Density of RbNbO3 (Amm2) as a function of biaxial strain in the (001) plane

The aim is to find the biaxial strain in the (001) plane at which the density of RbNbO3 (Amm2) reaches 5.720 g/cm³, within 0.020 g/cm³. This is determined with PBEsol calculations in VASP 6.6.1. Runs are available at -4.5, -3, -1.5 and 0 % and at no intermediate or further settings.

At -4.5 %, the first calculation gives 5.922 g/cm³. It is known that stretching a crystal usually lowers its density. With the current value too high, this points to -1.5 % as the next setting. The run gave 5.714 g/cm³. This is sufficiently close to the target of 5.720 g/cm³, so the search ends after two runs.